Our target is a transverse strain of −0.257 % for ZnS (R3m), with a tolerance of 0.050 %. The quantity to vary is the strain along [0001] under uniaxial stress. Calculations are done with Stillinger-Weber in LAMMPS. Only the settings -1.5, -0.75, +0.75 and +1.5 % are available for the calculations.

The first run is at −0.75 %. It gives 0.279 %. We have a value that is too high. It is known that a crystal that is stretched in one direction usually shrinks across it. That points the search toward +0.75 %. With +0.75 % we obtain −0.264 %. The tolerance is met. The search took two runs. The exact target of −0.257 % would correspond, by interpolation, to about +0.731 %.